Search over biaxial strain in the (001) plane for a chosen band gap of SnO2 (rutile)

This entry records a search over biaxial strain in the (001) plane for SnO2 (rutile). The target is a band gap of 0.71 eV, within 0.01 eV, and each run is a PBEsol calculation in VASP. The available runs cover 0, +1, +2 and +3 % and nothing in between.

My first calculation is at 0 %. It gives 0.88 eV.

My first run used a setting at one end of the available range, and the value came out too high. That left only the settings on one side. I ran +2 % next, and it gave 0.72 eV. This lies close enough to the target of 0.71 eV, and I stopped after two runs.